## Adjusting pressure to reach a target density in AlHgO2 (R-3m)

For AlHgO2 (R-3m), the pressure is varied until the density comes to 9.870 g/cm³ within 0.020 g/cm³, with each run calculated by PET-MAD-S 1.6 in UPET. Runs are possible only at the following settings: 0, 2, 4 and 8 GPa.

The search begins at 4 GPa, which gives 9.643 g/cm³. At present the value is too low. Physics tells us that pressure raises the density, so 8 GPa comes next. Its result is 9.871 g/cm³. At 8 GPa, the result of 9.871 g/cm³ lies within the tolerance, so the search ends after two runs. For exactly 9.870 g/cm³, the interpolated setting is about 7.98 GPa.